Which strain along [100] under uniaxial stress brings the density of AlIn5As6 (Cm) to its target value

For AlIn5As6 (Cm) we set out to find the strain along [100] under uniaxial stress at which its density reaches 5.13 g/cm³, within 0.01 g/cm³, by calculation with PET-OMat-S in UPET. The set of settings we were able to run comprises -3, -1.5, 0, +1.5 and +3 % and nothing else.

The search opened with a run at 0 %, which gave 5.09 g/cm³.

Since stretching a crystal usually lowers its density, and the value found so far was too low, the search shifted to −1.5 %, where the result was 5.13 g/cm³. This lies within the tolerance, so the search ended here after two runs.